Sought is the crystal among 12 films with (11-20) faces that contain tin with an electron affinity of 2.8 eV, within 0.1 eV. The electron affinity is calculated one candidate at a time with r2SCAN in VASP.

The table below lists the band gap of every candidate, as obtained in earlier calculations.

\begin{tabular}{lrrr}
\hline
candidate & crystal structure & film & band gap (eV) \\
\hline
Si2Ge3Sn(11-20) & P3m1 & 8.1 Å, H-capped & 1.4 \\
GeSn4Te4Se(11-20) & R3m & 4.3 Å & 1.1 \\
Sn3TeSeS(11-20) & P3m1 & 4.2 Å & 1.3 \\
SiGeSn(11-20) & P3m1 & 6.2 Å, H-capped & 1.6 \\
SnPb4Te3S2(11-20) & R-3m & 4.4 Å & 1.5 \\
Si3Ge2Sn(11-20) & P3m1 & 4.0 Å, H-capped & 2.3 \\
CdSnAs2(11-20) & R-3m & 4.0 Å & 1.5 \\
Ge3Sn(11-20) & R3m & 4.2 Å, H-capped & 1.9 \\
SnPb2Te2Se(11-20) & P-3m1 & 4.4 Å & 1.3 \\
CdSnPbTe3(11-20) & P3m1 & 8.8 Å & 0.8 \\
MgSnPbSe3(11-20) & P3m1 & 8.3 Å & 1.6 \\
Ge2SnTe2Se(11-20) & P3m1 & 8.4 Å & 0.9 \\
\hline
\end{tabular}

In choosing among the candidates, use is made of the observation that, for films with (11-20) faces that contain tin, a larger band gap mostly goes with a smaller electron affinity.

First, Ge3Sn(11-20) is calculated. Its electron affinity is 3.1 eV.

Too high. A larger band gap is chosen next, that of Si3Ge2Sn(11-20) (2.3 eV), which yields 2.9 eV.

This matches 2.8 eV within the tolerance, so the search is concluded with this crystal.